### Finding the biaxial strain in the (001) plane that gives K2WO4 (C2/m) a target volume per atom

At which biaxial strain in the (001) plane does the volume per atom of K2WO4 (C2/m) reach 18.39 Å³, within 0.03 Å³? I answer this with PBEsol calculations in the unnamed plane-wave code. Only the settings -0.8, 0, +0.8 and +1.6 % can be calculated here.

I start at 0 %, which gives 18.15 Å³. Because stretching a crystal usually gives it more volume and the current value is too low, the next setting to try is +0.8 %. It gives 18.37 Å³. With this, the search is done. The result is within the tolerance, and it took two runs.